Our question is simple to state: what biaxial strain in the (0001) plane brings the volume per atom of ZrHf2Se3S3 (P3m1) to 24.06 Å³, to within 0.05 Å³? Calculations with rev-vdW-DF2 in VASP will tell us. Runs are available at -1.5, -0.75, 0, +0.75 and +1.5 % and at no other settings.

To begin, we try 0 %. The result is 23.50 Å³. It helps to recall that stretching a crystal usually gives it more volume. With the value too low, this points us toward +1.5 %, which gives 24.04 Å³. With 24.04 Å³ at +1.5 %, the target is met, and the search is done after two runs.